To find the share of Se replaced by S at which BiSbTe2Se (R3m) had a lattice parameter c of 9.9428 Å, within 0.0080 Å, a series of LDA calculations was run in SIESTA 5.4.2. Runs could be performed only at 0, 33.3, 66.7 and 100 %.

The first value obtained, at 0 %, was 9.9996 Å. At the outermost setting the value was too high. This left the settings on one side only, and of these 66.7 % was taken next. It gave 9.8878 Å. Drawing a straight line through the last two results placed the target near 34 %. The closest setting available was 33.3 %, and it gave 9.9449 Å. The search was therefore finished, having reached 9.9428 Å within the tolerance.